## Search over biaxial strain in the (001) plane for a chosen strain normal to the plane of Si2Ge2SnC (I-4m2)

The question is which biaxial strain in the (001) plane brings the strain normal to the plane of Si2Ge2SnC (I-4m2) to 1.0 %, within 0.2 %. Each run uses PBEsol in the unnamed plane-wave code. Only the settings -1.6, -0.8, +0.8 and +1.6 % are available for runs.

The first run, at +1.6 %, gives -1.8 %.
The current value is too low. As a crystal that is stretched in a plane usually gets thinner across it, the search steps to +0.8 % and obtains -1.0 %.
The step helped but fell short. A run further on, at -0.8 %, yields 0.9 %.
The result lies within tolerance, and the search is complete after three runs.

All runs, in the order made:

| strain (%) | normal strain (%) |
|---|---|
| 1.6 | -1.8 |
| 0.8 | -1.0 |
| -0.8 | 0.9 |